We search 12 crystals that contain cobalt for a formation energy of 0.40 eV/atom, allowing 0.03 eV/atom. The candidates are calculated one after another with WC, using Quantum ESPRESSO 7.5.

The table below lists the volume per atom of every candidate, taken from earlier calculations.

```
candidate             volume per atom (Å³)
CoSi (zinc blende)                    15.9
CoSi (CsCl type)                      10.5
Al2CoCu (Heusler)                     12.0
AlCoNiIr (F-43m)                      12.1
CoSi (P2_13)                          10.6
Al2Co (antifluorite)                  14.7
Co3Tc (Cu3Au type)                    11.0
CoNi2 (CdI2 type)                     10.4
AlCoAgIr (F-43m)                      13.8
AlCoCuIr (F-43m)                      12.3
CoSi (NiAs type)                      12.1
CoMo2 (fluorite)                      15.3
```

Among crystals that contain cobalt, a larger volume per atom mostly goes with a higher formation energy, according to earlier results. We use this to choose the next candidate. For the first candidate, CoSi (P2_13), the calculation gives -0.67 eV/atom. To bring the value up, we pick a crystal whose volume per atom is larger: CoSi (zinc blende), at 15.9 Å³. The result is 0.40 eV/atom. No further crystals need to be checked, since this one is within the tolerance of the target.